### Tuning the density of InGeBi3Te7 (P3m1) by pressure

This entry determines the pressure at which the density of InGeBi3Te7 (P3m1) reaches 7.30 g/cm³, within 0.03 g/cm³, using rVV10 calculations in the unnamed code. Of all possible settings, only 0, 1, 2 and 3 GPa are covered by calculations.

At 0 GPa, the starting point, the result is 6.94 g/cm³.

The value so far is too low. Since pressure raises the density, the next setting is 2 GPa, on the side this points to. It gives 7.29 g/cm³.

The search is complete after two runs, since the result lies within the tolerance.